The aim here is to find the share of Se replaced by S at which ZrSn3Se8 (P-3m1) has a formation energy of -0.5953 eV/atom, to within 0.0100 eV/atom, using PBE+D3(BJ) in GPAW 26.7.0. Runs are only possible at the following settings: 0, 12.5, 62.5, 75 and 100 %.

The first run, at 62.5 %, gives -0.6945 eV/atom. This is too low, and a single run does not show which way to go, so a second run follows at 0 %. It gives -0.5680 eV/atom. A straight line through the last two runs reaches the target at about 13 %. The nearest available setting is 12.5 %, which gives -0.5976 eV/atom. This meets the tolerance, and the search ends here, having taken three runs in total.